Calculations with LDA in FLEUR are used to find the number of layers at which InS (R-3m) has a minimum direct gap of 1.17 eV, to within 0.04 eV. Relaxation of the structures had been carried out beforehand with HSE06+D3. Calculations are available for 1, 2, 3 and 4 layers only.

The search is started at 1 layer, which gives 1.65 eV.

The first run was made at the extreme setting and gave a value that is too high, so only settings on one side remain. The next run, at 2 layers, gives 1.20 eV.

The target of 1.17 eV is met within the tolerance, and the search is stopped.